The aim is to find the biaxial strain in the (001) plane at which the strain normal to the plane of ZrTiSi2 (Pmn2_1) comes to 0.238 %, within 0.050 %, using PET-OMat-S calculations in UPET. Calculations can be carried out only at the following settings: -1, -0.5, +0.5 and +1 %.

A first run at -1 % yields 0.540 %. It is known that a crystal that is stretched in a plane usually gets thinner across it. With the current value too high, the search moves to -0.5 %, and the run returns 0.269 %. That result lies within the tolerance, so the search stops here after two runs.